This section looks at the density of MgZnO2 (Cmmm). We look for the biaxial strain in the (001) plane where it equals 4.017 g/cm³, within 0.007 g/cm³. All runs use PBE in the unnamed code. Only the following settings are possible for the runs: -1.6, -0.8, 0, +0.8 and +1.6 %.

We begin with a run at 0 %. It gives 3.946 g/cm³. The value so far is too low. We know that stretching a crystal usually lowers its density. So the next run used -1.6 %. It gave 4.013 g/cm³. This is within the tolerance of the target, so the search ends.